The task is to find, among 11 crystals of space group P3m1, one whose elastic constant C33 is 43 GPa, within 10 GPa. I calculate candidates one by one with PET-MAD-S 1.6 in UPET 0.3.1.

We already have the mean nearest-neighbour distance for every candidate from earlier calculations. They are:

| candidate | mean nearest-neighbour distance (Å) |
|---|---|
| In3As2P | 2.5978 |
| Zn3TeSeS | 2.4279 |
| Na3Li3Bi2 | 2.9833 |
| AlGa2In3Sb6 | 2.7260 |
| MgZn4Cd3Se8 | 2.5005 |
| Zn5HgTe5Se | 2.6205 |
| Si5Ge6Sn | 2.4239 |
| Zn5Cd3S8 | 2.3754 |
| Al3CuPt | 2.4780 |
| Nb2WCN2 | 2.2002 |
| Hg4Te2SeS | 2.6970 |

The choice follows a trend from earlier results for crystals of space group P3m1: a larger mean nearest-neighbour distance mostly comes with a lower elastic constant C33.

First comes Zn5Cd3S8. Its elastic constant C33 is 129 GPa. The value is too high. Next is Al3CuPt, with a larger mean nearest-neighbour distance of 2.4780 Å, and it gives 310 GPa. Al3CuPt breaks the rule of thumb and lands further from the target. The mean nearest-neighbour distance is only part of it. Since the result lies above the target, I pick AlGa2In3Sb6, whose mean nearest-neighbour distance is larger at 2.7260 Å. It gives 95 GPa. That is too high, so I take a crystal with a larger mean nearest-neighbour distance next: Na3Li3Bi2, whose mean nearest-neighbour distance is 2.9833 Å. It gives 50 GPa. This meets the target 43 GPa within the tolerance, and the search ends with this crystal.